The aim was to find the share of O replaced by N at which the lattice parameter a of K2TaSbO6 (P4/mmm) reached 4.013 Å, within 0.003 Å. Each run was an r2SCAN calculation in the unnamed plane-wave code. Only 0, 3.33, 8.33 and 16.67 % were available as settings for the runs.

The first run, at 3.33 %, gave 3.990 Å. The value fell short of the target, and one run alone gave no direction. A run at 0 % followed and gave 3.981 Å.

A straight line through the last two runs reached the target at about 11.8 %. The nearest available setting was 8.33 %, which gave 4.013 Å. That value was close enough to 4.013 Å, and the search stopped there, having taken three runs.